## Finding the pressure at which Co (hcp) reaches a target shortest interatomic distance

The shortest interatomic distance of Co (hcp) depends on the pressure. Using PBEsol in the unnamed code, we search for the setting that brings it to 2.430 Å, within 0.002 Å. Calculations can be carried out only at the following settings: -2, -1, 0, 0.3, 0.7, 1.5, 3, 5, 7.5 and 10 GPa.

At 0 GPa, the calculation yields 2.439 Å. The value obtained so far is too high. Since pressure usually brings the atoms closer together, the next run uses 0.7 GPa, which gives 2.437 Å. A straight line through the last two runs reaches the target at about 3.15 GPa. The nearest available setting is 3 GPa, which gives 2.430 Å. This agrees with the target of 2.430 Å within the tolerance, which concludes the search after three runs.